### Adjustment of the pressure for a chosen lattice parameter c of MgZn2Cd2S5 (R3m)

The question here is at which pressure the lattice parameter c of MgZn2Cd2S5 (R3m) reaches 49.10 Å, within 0.06 Å. I answered it with PBE calculations in VASP. Only a fixed set of settings could be run, namely 0, 2, 4 and 6 GPa.

My first calculation was made at 0 GPa and gave 49.58 Å. It is known that pressure usually shortens the lattice parameters. Because the current value was too high, this pointed to 4 GPa as the next setting, and the run there gave 48.77 Å. A straight line through the last two runs reaches the target at about 2.4 GPa. The nearest available setting is 2 GPa, and it gave 49.14 Å. With this value inside the tolerance, I ended the search, having made three runs.